At which strain along [100] under uniaxial stress does the volume per atom of AlGa2In3As6 (P-4m2) reach 24.755 Å³, within 0.020 Å³? Calculations with PET-OMAD-S+D3(BJ) in UPET 0.3.1 are used to find out. The accessible settings are limited to 0, +1.2, +2.4 and +3.6 %.

The search begins at 0 %, which gives 24.631 Å³. The value so far is too low. Since stretching a crystal usually gives it more volume, the next setting is +2.4 %. It gives 24.870 Å³.

A straight line through the last two runs reaches the target at about +1.2 %. The nearest available setting is +1.2 %, which gives 24.756 Å³. This meets the tolerance. The search is complete.